This search covers 11 indium-doped crystals. It looks for a change in volume per atom of 2.598 %, within 0.200 %. Each run is a PET-OMat-S calculation in UPET for a single candidate. The following table gives the distance to the site's neighbours of the candidates. These values come from earlier calculations.

```json
[
  {"candidate": "Si2GeSn", "crystal structure": "Pm", "defect": "In-doped, +1.5% biaxial strain in the (010) plane, cell of 32 atoms", "mean distance to neighbours (Å)": 2.5985},
  {"candidate": "Si3Ge2SnN8", "crystal structure": "C2", "defect": "In-doped, cell of 28 atoms", "mean distance to neighbours (Å)": 2.1013},
  {"candidate": "ZnHgS2", "crystal structure": "P3m1", "defect": "In-doped, cell of 36 atoms", "mean distance to neighbours (Å)": 2.5072},
  {"candidate": "Mg2TiSiO6", "crystal structure": "R3", "defect": "In-doped, cell of 40 atoms", "mean distance to neighbours (Å)": 2.1662},
  {"candidate": "ScTe", "crystal structure": "NiAs type", "defect": "In-doped, cell of 36 atoms", "mean distance to neighbours (Å)": 3.1136},
  {"candidate": "Li2SiO3", "crystal structure": "Cmc2_1", "defect": "In-doped, cell of 36 atoms", "mean distance to neighbours (Å)": 2.0622},
  {"candidate": "ZnSnSb2", "crystal structure": "I-42d", "defect": "In-doped, cell of 32 atoms", "mean distance to neighbours (Å)": 2.8502},
  {"candidate": "MgZnCdO3", "crystal structure": "Cm", "defect": "In-doped, cell of 36 atoms", "mean distance to neighbours (Å)": 2.1041},
  {"candidate": "Zn3CdTe2Se2", "crystal structure": "Pm", "defect": "In-doped, cell of 32 atoms", "mean distance to neighbours (Å)": 2.7846},
  {"candidate": "Si5GeSnC5", "crystal structure": "R3", "defect": "In-doped, cell of 24 atoms", "mean distance to neighbours (Å)": 2.1853},
  {"candidate": "ZnAgPt2", "crystal structure": "Pmmm", "defect": "In-doped, +1% biaxial strain in the (100) plane, cell of 32 atoms", "mean distance to neighbours (Å)": 2.8506}
]
```

For indium-doped crystals, earlier results link the distance to the site's neighbours to the change in volume per atom. A larger distance to the site's neighbours mostly means a smaller change in volume per atom. Candidates are chosen accordingly.

Run 1: In-doped ZnHgS2. Result: 0.623 %. The last result is too low. A crystal with a smaller distance to the site's neighbours is next. This is In-doped MgZnCdO3, with a distance to the site's neighbours of 2.1041 Å. It gives 2.009 %. Too low. The next pick is In-doped Li2SiO3, whose distance to the site's neighbours is smaller, at 2.0622 Å. It gives 5.357 %. The last result is too high. A crystal with a larger distance to the site's neighbours is next. This is In-doped Si3Ge2SnN8, with a distance to the site's neighbours of 2.1013 Å. It gives 4.763 %. After four runs, the search is closed without a result. By the guiding rule and the values obtained, the wanted crystal should have a distance to the site's neighbours between 2.1013 Å and 2.1041 Å. No remaining candidate has a distance to the site's neighbours in that range. The nearest value came from In-doped MgZnCdO3, at 2.009 %.